### Search for the strain along [100] under uniaxial stress that gives Hf4CN3 (Cmmm) the wanted transverse strain

At which strain along [100] under uniaxial stress does the transverse strain of Hf4CN3 (Cmmm) reach -0.3 %, within 0.1 %? This was determined with PBEsol calculations in VASP 6.6.1. Only the settings -3, -1.5, +1.5 and +3 % were accessible in the calculations.

Starting at -3 %, the calculation yields 0.7 %. The value obtained so far is too high. Since a crystal that is stretched in one direction usually shrinks across it, the next run uses -1.5 %, which gives 0.4 %. A linear estimate from the last two points puts the target near +2.0 %, so the next run is at +1.5 %, the closest available setting. It yields -0.3 %. The result meets the target of -0.3 % within the tolerance, which ends the search.